At which strain along [1-100] under uniaxial stress does the minimum direct gap of W2Se3S (P3m1) come to 1.381 eV, to within 0.004 eV? Calculations with vdW-DF-C09 in SIESTA 5.4.2 are used to answer this. Calculations are available only at the following settings: -1.5, -1, -0.5 and 0 %.

The initial setting is 0 %, and the corresponding result is 1.353 eV.

At the extreme setting used first, the value was too low. This leaves only the settings on one side to be tried. The run at −1 % gives 1.408 eV.

A linear estimate based on the last two results places the target near −0.51 %. The closest setting that can be used is −0.5 %, and it yields 1.380 eV.

The result is within the tolerance, so no further run is needed. In total, three runs were made.